The search covers 11 crystals that contain niobium, and ends when a candidate with a volume per atom of 15.8 Å³, within 0.2 Å³, is found. Each PET-OMat-S calculation is done in UPET 0.3.1.

The candidates are listed below with their mean atomic mass, which is already known.

```
candidate    structure  mean atomic mass (u)
Nb3Co2NiSi3       P3m1                  59.9
TiNb3Al2Cu6      P-3m1                  63.5
TaNb2W3             P1                 153.0
NbVW2             P2/m                 127.9
HfTaNb4N6         P3m1                  67.9
TaNb2Ge6          C222                  89.2
NbCrMo            Imma                  80.3
Nb8C5N            Cmmm                  58.4
TaNb3As2P2          C2                  83.9
TaNbAl2O8         Imm2                  38.0
Hf2Nb4B4C           C2                  71.3
```

In earlier results for crystals that contain niobium, those with a higher mean atomic mass have mostly had a larger volume per atom. This trend, which holds for crystals that contain niobium, is used to guide the choice.

First, TaNb3As2P2 is calculated: 17.0 Å³.

This is too high, so a crystal with a lower mean atomic mass is tried next: HfTaNb4N6, whose mean atomic mass is 67.9 u. It gives 11.2 Å³.

On a linear estimate, the target corresponds to a mean atomic mass near 80.6 u. Among the remaining crystals NbCrMo is closest, at 80.3 u, and its result is 15.7 Å³.

This is the crystal that matches 15.8 Å³, so the search finishes here.